The search covers 13 crystals that contain chromium. For each candidate, GPAW calculates the maximum atomic spin moment with PBE. The target is 1.6 μB, with a tolerance of 0.1 μB. Each candidate has a volume per atom from earlier calculations. These values are collected in the following table.

```
candidate          volume per atom (Å³)
HfNbCrN3 (I4mm)                    10.7
Nb2CrN3 (Immm)                     10.2
NaCrSe2 (R-3m)                     21.0
NbCr2C3 (P-3m1)                     9.6
Hf2CrN3 (P-3m1)                    10.8
TiCrCo4 (F-43m)                    12.2
CrFeCN (P3m1)                       9.7
CsCr2O6 (Fd-3m)                    13.3
NbCrCN (R3m)                       10.0
NaCrS2 (R-3m)                      18.1
KCrF3 (C2/m)                       15.2
Ta3Cr3C4 (P3m1)                    11.3
Cr3Fe3Bi2 (P-6m2)                  16.0
```

In earlier results for crystals that contain chromium, the volume per atom and the maximum atomic spin moment mostly rise together. Candidates with a larger volume per atom are therefore expected to have a larger maximum atomic spin moment. This guides the choice. The search starts with NaCrSe2. The result is 2.8 μB. This result is too high. The next candidate therefore has a smaller volume per atom. It is KCrF3, with a volume per atom of 15.2 Å³. Its result is 3.5 μB. The result for KCrF3 does not follow the rule of thumb. It lies further from the target. Other factors besides the volume per atom matter. Since the value is too high, the next crystal needs a smaller volume per atom. NbCr2C3 has a volume per atom of 9.6 Å³. Its calculated value is 1.5 μB. This crystal meets the tolerance. The search among candidates is complete.